## Target maximum zone-centre phonon frequency without LO shift in crystals that contain manganese

The target is a maximum zone-centre phonon frequency without LO shift of 173.2 cm⁻¹, within 7.0 cm⁻¹. The candidates are 11 crystals that contain manganese. They are calculated one after the other with MACE-MPA-0 in MACE 0.3.16.

Below are the candidates with their mean nearest-neighbour distance, taken from earlier calculations.

```
candidate	structure	mean nearest-neighbour distance (Å)
Mn2InCuTe4	I-42m	2.69
MnCoP	P-62m	2.25
MnFe2Ni9	Cmmm	2.49
MnW2Si	Heusler	2.61
MnFe4Ni3Pt2	Pm	2.54
Mn2Co3Pd3	P-4m2	2.59
MnFePdPt	Cmmm	2.63
MnCd2Rh	Heusler	2.82
Li4Mn4As3P	Amm2	2.47
Mn2FeCo	Pmm2	2.44
MnFeCo2Ni4	Pmm2	2.49
```

Among crystals that contain manganese, those with a larger mean nearest-neighbour distance mostly have a lower maximum zone-centre phonon frequency without LO shift. We use this trend to choose the next candidate.

For the first candidate, MnFe2Ni9, the maximum zone-centre phonon frequency without LO shift is 273.8 cm⁻¹.

The result is above the target, so we pick a crystal with a larger mean nearest-neighbour distance. This is MnFePdPt, with 2.63 Å. It yields 234.9 cm⁻¹.

Above target. We move to a larger mean nearest-neighbour distance and calculate MnCd2Rh, at 2.82 Å. This gives 174.0 cm⁻¹.

The result matches the target within the tolerance. The search ends with this crystal after three runs.